### Finding the shear strain between [001] and [110] that gives SiC (zinc blende) a wanted band gap

We want the band gap of SiC (zinc blende) to come to 1.07 eV, within 0.01 eV, by changing the shear strain between [001] and [110]. Calculations with LDA (VWN) in FLEUR MaX-R8.1 show when it does. All structures had first been relaxed with a separate method, PBE. The choice is limited to 0, +1.5, +3 and +4.5 %, the only settings at which runs can be made.

We start at 0 % and get 1.33 eV. The first result, taken at an end of the range, was too high. That leaves settings on one side only, so we go on with +3 %, which yields 1.17 eV. Draw a straight line through the last two results: it hits the target near +4.9 %. The nearest setting we can use is +4.5 %, and it gives 1.07 eV. This meets the target within the tolerance, and the search ends.

Here are all the runs from this text, in the order they were carried out.

| strain (%) | band gap (eV) |
|---|---|
| 0 | 1.33 |
| 3 | 1.17 |
| 4.5 | 1.07 |